Using PBE in Quantum ESPRESSO 7.5, we searched for the biaxial strain in the (100) plane that brings the minimum direct gap of Ba2ZnHgO4 (P2) to 1.550 eV, with a tolerance of 0.010 eV. The set of settings we were able to run comprises 0, +1.5, +3 and +4.5 % and nothing else.

At +3 %, the first calculation returned 1.629 eV. That was higher than wanted, but one run could not show which way to go, so we probed at +4.5 % as well and found 1.544 eV. Since this is within the tolerance, the search was complete. The runs suggest, by interpolation, that the precise value of 1.550 eV would be obtained at around +4.39 %.